Finding the share of As replaced by Sb that gives ZnSiAs2 (I-42d) a set density

Task: find the share of As replaced by Sb at which the density of ZnSiAs2 (I-42d) reaches 4.633 g/cm³ within 0.020 g/cm³, using PBEsol calculations in CP2K. Runs are possible only at 0, 25, 50, 75 and 100 %.

The run at 75 % comes out at 4.950 g/cm³. This is too high. To find the direction, a second run at 25 % gives 4.762 g/cm³. Still short of the target, so the next run goes further, to 0 %, and gives 4.631 g/cm³. The result is close enough to 4.633 g/cm³, so the search is complete after three runs. An interpolation between the runs gives about 0.4 % for exactly 4.633 g/cm³.

In order, the runs were as follows.

```
share replaced (%),density (g/cm³)
75,4.950
25,4.762
0,4.631
```